**The volume per atom of Al3Cu (C2/m) as a function of strain along [100] under uniaxial stress: work so far**

We want to find the strain along [100] under uniaxial stress at which the volume per atom of Al3Cu (C2/m) comes to 14.77 Å³, to within 0.01 Å³, using r2SCAN calculations in the unnamed plane-wave code. We can run the calculation at -1.2, 0, +1.2 and +2.4 %, but not at settings between these values.

A first run at +1.2 % yields 14.72 Å³. Our current value was too low. Physics helps here: stretching a crystal usually gives it more volume. That fixes the side of the next setting, +2.4 %, and the run there gave 14.77 Å³. The value is within the tolerance, and we stopped the search at this point, after two runs in total.